The question here is at which biaxial strain in the (001) plane the density of Nd2MgCu2 (P4/mbm) reaches 6.612 g/cm³, within 0.005 g/cm³. We answer it with calculations using PBEsol in VASP 6.6.1. Keep in mind that runs exist for -2.4, -1.6, -0.8 and 0 % only.

Starting at 0 %, we obtain 6.576 g/cm³. Given that the value is too low and that stretching a crystal usually lowers its density, the appropriate next setting is −1.6 %. It yields 6.645 g/cm³. A straight line through the two latest points meets the target at roughly −0.83 %, so the next run is at the nearest available setting, −0.8 %. It yields 6.612 g/cm³. This is within the tolerance, so the search stops here.